# Determination of the pressure yielding a specified mean nearest-neighbour distance for ZrSiS4 (I4_1/amd)

Calculations with r2SCAN in VASP were used to find the pressure at which ZrSiS4 (I4_1/amd) attains a mean nearest-neighbour distance of 2.1924 Å, within 0.0010 Å. The settings available for the runs are limited to 0, 1, 2 and 4 GPa.

Initially, a value of 2.2058 Å was obtained at 0 GPa. The result up to this point was too high. This, together with the fact that pressure usually brings the atoms closer together, led to 1 GPa being calculated next, and 2.1996 Å was obtained.

By a linear estimate, the target is reached at about 2.2 GPa. The run at the nearest setting, 2 GPa, yielded 2.1930 Å. This result is within the tolerance, so the search was concluded.